One candidate at a time, calculations with PBEsol in VASP determine the formation energy until one of 11 crystals that contain magnesium gives -0.9078 eV/atom within 0.0900 eV/atom.

The following table gives the volume per atom of each candidate from earlier calculations.

| candidate | volume per atom (Å³) |
|---|---|
| Mg2ZnCdS4 (R-3m) | 17.633 |
| Mg3B2O6 (Pnnm) | 9.275 |
| Mg2Cd4Te5Se (Cm) | 32.835 |
| MgMn3S4 (P-4m2) | 20.133 |
| Mg3Hg2S5 (I-4m2) | 23.676 |
| MgZnSn2O6 (R3) | 11.403 |
| Mg6AsP2Br3 (R32) | 24.704 |
| MgHg2TeSe2 (Immm) | 23.800 |
| Mg7ZnO8 (Cmmm) | 9.380 |
| MgZn4CdTe6 (C2) | 29.831 |
| SrMgAgN (F-43m) | 18.554 |

Among crystals that contain magnesium, a larger volume per atom mostly goes with a higher formation energy, according to earlier results. The search uses this to choose candidates. The search starts with MgZn4CdTe6, whose formation energy comes out at -0.4576 eV/atom. The result exceeds the target. The search moves to a smaller volume per atom and takes Mg6AsP2Br3 (24.704 Å³), which gives -0.7713 eV/atom. A straight line through the last two results reaches the target at a volume per atom near 22.473 Å³. Nearest among those left is Mg3Hg2S5 (23.676 Å³), with a result of -0.9120 eV/atom. The search ends here, after three runs, with this crystal as the answer.